At which share of Se replaced by Te does the band gap of Pt2SnSe4S2 (single layer) reach 1.50 eV, within 0.03 eV? Calculations with r2SCAN in GPAW 26.7.0 answer this. Runs could be performed at 0, 25, 50, 75 and 100 % and at no other settings.

Starting at 100 %, the value obtained is 1.29 eV. With the first run placed at the extreme end of the range and its result too low, the search could only move in one direction. 50 % was therefore tried next, giving 1.50 eV. Since this is within the tolerance of the target value, the search was complete after two runs.